# Selecting from crystals of space group P3m1 that contain phosphorus by maximum zone-centre phonon frequency without LO shift

The target is a maximum zone-centre phonon frequency without LO shift of 336 cm⁻¹, within 20 cm⁻¹. The candidates are 13 crystals of space group P3m1 that contain phosphorus. Each run uses PBE in the unnamed plane-wave code on one candidate.

The bulk modulus of each candidate is known from earlier calculations. The table lists these values.

```
candidate,bulk modulus (GPa)
GaBP2,103.1
In2BSb2P,53.1
In2SbP,44.6
ScAlP2,69.3
AlBPN,164.0
Al2PN,111.0
InBPN,125.2
Al3As2P,72.0
GaBPN,155.7
AlIn2Sb2P,46.2
Ga2InAs2P,58.9
InBP2,80.4
CsAu3PCl,10.6
```

The choice of candidates is guided by earlier results. For crystals of space group P3m1 that contain phosphorus, those with a higher bulk modulus mostly have a higher maximum zone-centre phonon frequency without LO shift. Candidate 1 is InBP2, with a maximum zone-centre phonon frequency without LO shift of 691 cm⁻¹. This result is too high. A crystal with a lower bulk modulus is therefore next. This is In2SbP, with a bulk modulus of 44.6 GPa. It gives 279 cm⁻¹. A straight line through the last two results puts the target at a bulk modulus of about 49.6 GPa. Among the remaining candidates, AlIn2Sb2P comes nearest, at 46.2 GPa. It gives 310 cm⁻¹. This is below the target. The next crystal is In2BSb2P, whose bulk modulus of 53.1 GPa is higher. It gives 496 cm⁻¹. The bulk modulus of the wanted crystal is expected between 46.2 GPa and 53.1 GPa. This follows from the results so far and the rule used in the search. No untried candidate falls between these values. The search closes after four runs. The nearest result is that of AlIn2Sb2P, at 310 cm⁻¹.